# Which of the point defects in crystals that contain gallium has the wanted substitution energy

Using PET-OMAD-S in UPET, candidates from 12 point defects in crystals that contain gallium are calculated one after the other until one has a substitution energy within 0.04 eV of 0.87 eV. From earlier runs, the change in volume per atom of each candidate is as follows.

```
candidate     crystal structure                                                               defect  change in volume (%)
GaN                    wurtzite                                            B-doped, cell of 36 atoms                -3.184
AlGa2SbAs2               Pmn2_1                                            P-doped, cell of 24 atoms                -2.838
Al4Ga4Sb5As3                 Cm                                           Hg-doped, cell of 32 atoms                 1.021
Ga5BiAs4                   Imm2                                            P-doped, cell of 30 atoms                -0.891
GaAlN2                     P3m1                                           Ge-doped, cell of 36 atoms                -0.225
Al2Ga5Sb7                  Imm2                                           Si-doped, cell of 28 atoms                -0.304
AlGaAu                    I-4m2  Li-doped, +4.5% biaxial strain in the (001) plane, cell of 24 atoms                -0.060
Al3Ga2As5                   R3m                                           Si-doped, cell of 30 atoms                -0.513
AlGa5N6                    P3m1                                            P-doped, cell of 48 atoms                 2.746
GaInAsP                   P-4m2  Cd-doped, +1.5% biaxial strain in the (001) plane, cell of 32 atoms                 0.694
Al3Ga2InP6                   Pm                                           Zn-doped, cell of 24 atoms                -0.133
Ga2Cu                    P4/mmm                                           Si-doped, cell of 24 atoms                -0.442
```

For point defects in crystals that contain gallium, past results show a larger change in volume per atom usually together with a higher substitution energy. Candidates are picked accordingly.

The search starts with P-doped AlGa5N6, whose substitution energy comes out at 2.62 eV. The result lies above the target, so the search moves to a smaller change in volume per atom. Si-doped Al3Ga2As5, at -0.513 %, gives 0.75 eV. The linear estimate from the last two results is a change in volume per atom of about -0.304 %. Of the crystals left, Si-doped Al2Ga5Sb7, at -0.304 %, is nearest, and it gives 0.77 eV. Since this falls short, a candidate with a larger change in volume per atom is chosen: Zn-doped Al3Ga2InP6 (-0.133 %), which returns 0.85 eV. Found it. This crystal meets the tolerance after four runs.